The task is to find which of 10 crystals of space group Pmmm has a density of states near the Fermi level of 0.99 states/eV per atom, within 0.02 states/eV per atom. The density of states near the Fermi level is calculated one candidate at a time with RPBE in SIESTA 5.4.2. The structures were not relaxed with the same method. That step had been done with PBEsol beforehand.

The mean atomic mass of every candidate was known beforehand. Here it is:

```
candidate    mean atomic mass (u)
Fe2CoPd                     69.26
Mn2FeNi3                    56.97
Mn2AlCu                     50.10
MnFe3Pd2Pt2                103.18
AlFe2Cu                     50.55
ZrTaV2Si4                   60.80
TaNbV2Si4                   61.01
FeNiPt2                    126.17
HfTaV2Si4                   71.71
MnFe3Ni2Pt2                 91.25
```

Among crystals of space group Pmmm, a higher mean atomic mass has mostly gone with a higher density of states near the Fermi level in earlier results. I used that to guide the choice. I started with MnFe3Pd2Pt2, which gives 0.95 states/eV per atom. This is less than the target, which points toward a higher mean atomic mass. FeNiPt2, with 126.17 u, gives 0.99 states/eV per atom. This is close enough to the target of 0.99 states/eV per atom, so the search ends here, after two runs.